For ZrTa2NbSi4 (Pmmm) I look for the pressure that brings the volume per atom to 15.37 Å³, give or take 0.04 Å³, using PBEsol in VASP 6.6.1. I can only run the calculations at 0, 3, 6 and 9 GPa.

The first setting I try is 0 GPa. Result: 15.92 Å³. The value so far is too high. Since pressure lowers the volume per atom, I moved to 3 GPa, which gives 15.64 Å³.

The linear estimate from the last two runs is about 5.9 GPa. Nearest setting available: 6 GPa. Result: 15.38 Å³. This is close enough to 15.37 Å³, and the search ends.

Below is each run from the steps above, kept in the order I carried them out.

```
pressure (GPa)  volume per atom (Å³)
0                              15.92
3                              15.64
6                              15.38
```